We search among 11 crystals that contain indium for a crystal with a transverse speed of sound of 3.345 km/s, within 0.070 km/s. We calculate the transverse speed of sound for one candidate at a time with MACE-MPA-0 in MACE.

The table below lists the mean atomic mass, which we know in advance for all candidates.

```
candidate,structure,mean atomic mass (u)
InBSb2,R3m,92.29
GaIn2Te3,Immm,113.69
In4Si3O12,I-43d,38.71
LuInCu2O4,P-3m1,60.11
Li2GaInO4,P2/m,32.80
In3BiAsP,Pm,109.89
In2SiGeO7,Cm,40.21
ZnIn4CdO8,F-43m,54.65
AlGa3In4N8,P3m1,50.47
InNi2Ag,P4/mmm,85.02
Sc2Al5InO12,R3,26.58
```

The choice of candidates follows a trend seen in earlier results for crystals that contain indium. In these, a higher mean atomic mass usually comes with a lower transverse speed of sound.

For AlGa3In4N8, the first candidate, the calculation gives 3.180 km/s. Since the result is too low, the next candidate has a lower mean atomic mass. In2SiGeO7 (40.21 u) gives 3.171 km/s. In2SiGeO7 departs from the expected trend and moves the value away from the target. Other factors than the mean atomic mass play a role, and the search continues. To bring the value up, we move to In4Si3O12, which has a lower mean atomic mass (38.71 u). Its result is 2.610 km/s. The rule of thumb fails for In4Si3O12, whose result lies further from the target. The mean atomic mass alone thus does not determine the result, and we continue. To bring the value up, we move to Sc2Al5InO12, which has a lower mean atomic mass (26.58 u). Its result is 4.780 km/s. A linear estimate from the last two results places the target near a mean atomic mass of 34.60 u. The nearest remaining candidate, Li2GaInO4 with 32.80 u, yields 3.325 km/s. The value matches the target of 3.345 km/s within the tolerance, so this crystal ends the search after five runs.